This entry searches 10 crystals of space group Imm2 for a maximum zone-centre phonon frequency without LO shift of 285.28 cm⁻¹, within 20.00 cm⁻¹. Each candidate is calculated in turn with PET-OMat-S in UPET.

Earlier calculations give the bulk modulus of each candidate. They are listed below.

| candidate | bulk modulus (GPa) |
|---|---|
| CoIrRuSi6 | 168.01 |
| Al2GaSbP2 | 65.95 |
| Au2GeTe3 | 46.72 |
| Ta5VC3N3 | 281.48 |
| Al5As4P | 70.18 |
| Lu3PdPt2Bi3 | 88.30 |
| NbVAsP | 156.07 |
| TaNbVC3 | 286.49 |
| GeSn3C2 | 81.44 |
| Cd5TeSe3S | 43.82 |

For crystals of space group Imm2, the bulk modulus and the maximum zone-centre phonon frequency without LO shift mostly rise together. Earlier results show this. The choice of the next candidate follows it.

The search starts with CoIrRuSi6. The result is 432.40 cm⁻¹. Too high. Lu3PdPt2Bi3 is chosen next for its lower bulk modulus of 88.30 GPa. The result is 141.83 cm⁻¹. A straight line through the last two results puts the target at a bulk modulus of about 127.65 GPa. Of the candidates left, NbVAsP comes nearest, with 156.07 GPa. It gives 365.44 cm⁻¹. Search closed without a match after three runs. The results so far and the search rule put the wanted bulk modulus between 88.30 GPa and 156.07 GPa. No untried candidate has a bulk modulus in that interval. The closest result was that of NbVAsP, at 365.44 cm⁻¹.